### Finding the biaxial strain in the (001) plane at which Cs2CdFeC6N6 (Fm-3m) reaches a chosen minimum direct gap

To see at which biaxial strain in the (001) plane Cs2CdFeC6N6 (Fm-3m) attains a minimum direct gap of 3.86 eV, within 0.02 eV, we run a sequence of calculations with PBE in GPAW 26.7.0. It is worth stating the constraint explicitly: the only settings available for runs are -2.4, -1.2, 0, +1.2 and +2.4 %.

At 0 %, the starting point, the result is 4.08 eV.

The result lies above the target, and one run alone does not tell us the direction. At +1.2 % we get 3.96 eV.

A linear estimate from the last two runs puts the target at roughly +2.2 %. The nearest setting is +2.4 %, which gives 3.87 eV.

The result is close enough to the target of 3.86 eV, and no further runs are needed.